### Locating the share of Cu replaced by Ag at which Mg3Cu5 (C222) attains a given mean nearest-neighbour distance

At which share of Cu replaced by Ag does the mean nearest-neighbour distance of Mg3Cu5 (C222) come to 2.70 Å, within 0.01 Å? This was determined from PET-OMAD-S calculations performed in UPET 0.3.1. Runs are available at 0, 40, 60, 80 and 100 % and at no other settings.

We began at 60 %, which yielded 2.74 Å.

The result lies above the target. To establish the trend, a second point was calculated at 0 %, giving 2.61 Å.

The last two results, joined by a straight line, point to about 42 %. A calculation at the nearest available setting, 40 %, gave 2.70 Å.

The result is within the tolerance, and no further runs were needed. In total the search took three runs.